Which of 12 crystals of space group P-4m2 reaches an elastic constant C33 of 147.9 GPa within 7.0 GPa? We answer this by calculating each candidate in turn with SevenNet-l3i5 in SevenNet 0.13.0. Each candidate already has a calculated volume per atom, shown in the table.

| candidate | volume per atom (Å³) |
|---|---|
| GaInAs2 | 26.7 |
| TiAlAs2 | 24.3 |
| Zn2TeSe | 26.5 |
| TiAlSb2 | 30.9 |
| MgHgS2 | 25.0 |
| TiAlN2 | 11.5 |
| TiAlP2 | 21.6 |
| Mn2AgAuAs2 | 17.6 |
| Ga2SbP | 24.9 |
| MnFe3CoNi3 | 11.0 |
| Zn5CuO6 | 12.3 |
| MnCo4Ni3 | 11.1 |

Among crystals of space group P-4m2, a larger volume per atom mostly goes with a lower elastic constant C33, according to earlier results. The search uses this to pick the next candidate.

The search starts with TiAlP2 and yields 120.8 GPa. The result falls short of the target. We therefore pick Mn2AgAuAs2, whose volume per atom is smaller at 17.6 Å³, and obtain 82.6 GPa. Against expectation from the volume per atom, the value for Mn2AgAuAs2 lies further from the target. We carry on with the search. Since the value lies below the target, we choose a smaller volume per atom and calculate MnCo4Ni3 (11.1 Å³), which gives 244.5 GPa. The result exceeds the target. We therefore pick Zn5CuO6, whose volume per atom is larger at 12.3 Å³, and obtain 145.3 GPa. This crystal is the one the search looks for, so it ends here.